The task was to find, by calculation with MACE-MPA-0 in MACE 0.3.16, the biaxial strain in the (100) plane at which Rb6Br5Cl (C2/m) has a mean nearest-neighbour distance of 3.557 Å within 0.003 Å. Keep in mind that we can run it at -1, -0.5, 0, +0.5 and +1 %, and at no other setting.

Starting at 0 %, the result was 3.571 Å. The value so far is too high. Since stretching a crystal usually moves its atoms apart, the next setting belongs on the side that corrects this, so I tried -0.5 %, which gives 3.556 Å. That meets the target within the tolerance, so there was no need to go further. In all, the search used two runs. An interpolation between the runs suggests that exactly 3.557 Å would be reached near -0.467 %.